Tuning the density of SrTi2PbO6 (I-42m) by biaxial strain in the (110) plane

SrTi2PbO6 (I-42m): vary biaxial strain in the (110) plane until the density is 6.495 g/cm³ (tolerance 0.010 g/cm³). Calculated with PBE using VASP 6.6.1. Runs are available only at 0, +0.75, +1.5 and +2.25 %.

First run at +1.5 % gives 6.411 g/cm³. 0 % was chosen next because stretching a crystal usually lowers its density and the value so far is too low. It gives 6.533 g/cm³. From a linear fit to the last two runs, target near +0.47 %. Closest setting +0.75 % gives 6.473 g/cm³. Between 0 % and +0.75 %, which are neighbours among the available settings, the result passes 6.495 g/cm³, but neither run is within tolerance. Best available: +0.75 %, 6.473 g/cm³. Estimated crossing by linear interpolation: about +0.47 %.